### Which pressure brings CoSi (P2_13) to the wanted bulk modulus?

This report tracks a search: we vary the pressure for CoSi (P2_13) until its bulk modulus reaches 256 GPa within 1 GPa, calculating with PBEsol in VASP 6.6.1. At present the workflow accepts just the settings 0, 1.5, 3 and 4.5 GPa.

We start at 0 GPa and get 242 GPa. At the outermost setting the first run gives a value that is too low. The remaining candidates all lie on one side, and the next run, with 3 GPa, gives 256 GPa. The result matches 256 GPa within the tolerance, and the search stops after two runs.